**Search for the strain along [010] under uniaxial stress that gives SiGeO4 (Cmmm) a target density**

The search concerns SiGeO4 (Cmmm): which strain along [010] under uniaxial stress gives a density of 5.146 g/cm³, within 0.007 g/cm³? It is carried out with PBE in ABINIT. Runs are restricted to the settings 0, +1, +2 and +3 %.

At +1 %, the first result is 5.104 g/cm³.

The value so far is too low. Since stretching a crystal usually lowers its density, 0 % was run next. It gave 5.149 g/cm³. This result lies within the tolerance, so no further runs are needed. Total: two runs.